## Searching crystals of two elements for a target lattice thermal conductivity at 300 K

Among 10 crystals of two elements, we search for a lattice thermal conductivity at 300 K of 18 W/(m K), with a tolerance of 3 W/(m K). The lattice thermal conductivity at 300 K is calculated for one candidate after another, with PET-OMAD-S+D3(BJ) in UPET. The mean atomic mass of each candidate is already known. It is listed below.

| candidate | structure | mean atomic mass (u) |
|---|---|---|
| ZnTe | wurtzite | 96.49 |
| SiO2 | rutile | 20.03 |
| InP | zinc blende | 72.90 |
| BP | zinc blende | 20.89 |
| MgSe | rock salt | 51.64 |
| HfO2 | Pca2_1 | 70.16 |
| ZnO | wurtzite | 40.69 |
| GaAs | zinc blende | 72.32 |
| FeS2 | Pnnm | 39.99 |
| ZrO2 | P4_2/nmc | 41.07 |

The choice was guided by earlier results for crystals of two elements. In that group, those with a higher mean atomic mass mostly have a lower lattice thermal conductivity at 300 K. The search begins with GaAs. Its lattice thermal conductivity at 300 K is 35 W/(m K). The value is too high, so the next crystal needs a higher mean atomic mass. We try InP (72.90 u) and get 58 W/(m K). The result for InP moved away from the target. This goes against the rule of thumb. So mean atomic mass is not all that counts. We continue the search. Since the result is too high, we look for a higher mean atomic mass. ZnTe has 96.49 u. Its result is 17 W/(m K). It meets the target within the tolerance. The search needed three runs to find this crystal.